## Finding the thickness of a hydrogen-capped film with (11-20) faces that gives SiGe (wurtzite) a chosen ionisation energy

The aim is to find the thickness of a hydrogen-capped film with (11-20) faces at which SiGe (wurtzite) has an ionisation energy of 4.534 eV, within 0.030 eV. Method: PBE in GPAW. The available settings are 5.9, 7.9, 9.9 and 11.9 Å, and no others can be run.

The first run, at 7.9 Å, gives 4.706 eV.

The result is too high, and a single run cannot tell which way to move. At 9.9 Å it is 4.537 eV.

That result is close enough to 4.534 eV. The search stops after two runs.